Task: among 11 crystals that contain bismuth, locate one whose band gap lies within 0.08 eV of 2.54 eV. Each candidate gets its own HSE06@PBE calculation in GPAW. Before these calculations, another method, rev-vdW-DF2, relaxes the crystal structures.

The table below gives the mean atomic mass, known in advance, for each candidate.

<table>
<tr><th>candidate</th><th>mean atomic mass (u)</th></tr>
<tr><td>GeBi2Sb2S7 (P3m1)</td><td>79.9</td></tr>
<tr><td>GeSnBi4Te8 (C2/m)</td><td>146.3</td></tr>
<tr><td>Ge2BiAsTe5 (P3m1)</td><td>118.6</td></tr>
<tr><td>Ca2TaBiO6 (Pmm2)</td><td>56.6</td></tr>
<tr><td>AgBiS2 (P3m1)</td><td>95.2</td></tr>
<tr><td>BiSbTeSeS (Cm)</td><td>113.9</td></tr>
<tr><td>InGe2BiS5 (P3m1)</td><td>69.9</td></tr>
<tr><td>GeBiSbTe4 (P2_1/m)</td><td>130.5</td></tr>
<tr><td>GeBiSbTe4 (C2/m)</td><td>130.5</td></tr>
<tr><td>Bi2Sb2TeSe3S2 (Cm)</td><td>109.0</td></tr>
<tr><td>AgBiCl2O (Cmcm)</td><td>80.7</td></tr>
</table>

Among crystals that contain bismuth, a higher mean atomic mass mostly goes with a smaller band gap, according to earlier results. The search uses this to pick candidates.

BiSbTeSeS goes first, with a band gap of 0.60 eV. Too low. We pick Ca2TaBiO6 with a lower mean atomic mass of 56.6 u and obtain 2.54 eV. This crystal fits 2.54 eV, so the search closes after two runs.